# Matching the maximum atomic spin moment of FeMoAs2 (Pmn2_1) to a target through the biaxial strain in the (100) plane

Question: which biaxial strain in the (100) plane gives FeMoAs2 (Pmn2_1) a maximum atomic spin moment of 1.78 μB, to within 0.01 μB? Runs with VASP at the PBE level settle it. No setting other than -4.5, -3, -1.5 and 0 % can be run.

The first run, at 0 %, gives 1.94 μB. Since the first run was already at an end of the range and came out too high, all remaining settings lie on one side. −3 % is next and gives 1.88 μB. Continuing in the same direction to −4.5 % gives 1.78 μB, since the last step was not enough. That matches 1.78 μB within tolerance, so the search stops here, after three runs.